The aim is to find the strain along [0001] under uniaxial stress at which ZrSiC2 (R3m) has a minimum direct gap of 2.01 eV, to within 0.01 eV. Runs are made with GLLB-SC in GPAW 26.7.0. These values rest on structures relaxed earlier with r2SCAN. Possible runs are restricted to the settings 0, +0.75, +1.5 and +2.25 %.

A first calculation at 0 % gives 2.08 eV.
Next run: +1.5 %, which gives 2.01 eV. It was chosen because the first run used a setting at one end of the range and gave too high a value, so all remaining candidates lie on one side.
The result falls within the tolerance. No further runs are needed.